Aim: to find the pressure at which the lattice parameter c of ScTaO4 (Pc) reaches 5.0172 Å, within 0.0100 Å. Method: SevenNet-l3i5 calculations in SevenNet. Calculations can be carried out at the following settings only: 0, 3, 6 and 12 GPa.

An initial run at 0 GPa returns 5.2766 Å. At this stage the result is too high, and pressure usually shortens the lattice parameters. Setting 3 GPa is therefore run next. It gives 5.1808 Å. The last two runs, joined by a straight line, place the target at about 8.1 GPa. At 6 GPa, the nearest setting available, the result is 5.1188 Å. A straight line through the last two runs reaches the target at about 10.9 GPa. The nearest available setting is 12 GPa, which gives 5.0195 Å. The value is within the tolerance, which ends the search after four runs.